Which biaxial strain in the (001) plane brings CaZnAg (C2/m) to the target volume per atom?

The aim is to find the biaxial strain in the (001) plane at which CaZnAg (C2/m) reaches a volume per atom of 21.00 Å³, to within 0.03 Å³. We use PBEsol calculations, run in GPAW. Calculations are only available at the following settings: -1.5, -0.75, 0, +0.75 and +1.5 %.

At 0 %, the first run gives 21.16 Å³. With the value too high at this point, the physics helps: stretching a crystal usually gives it more volume. Following that, the next setting is -1.5 %, which gave 20.88 Å³. From a straight line through the two latest points, the target should lie near -0.86 %. At -0.75 %, the nearest available setting, we get 21.01 Å³. That is inside the tolerance for a target of 21.00 Å³, so we stop after three runs.

All of the runs mentioned above are gathered in the following table, in the order they were made.

```
strain (%)  volume per atom (Å³)
0                          21.16
-1.5                       20.88
-0.75                      21.01
```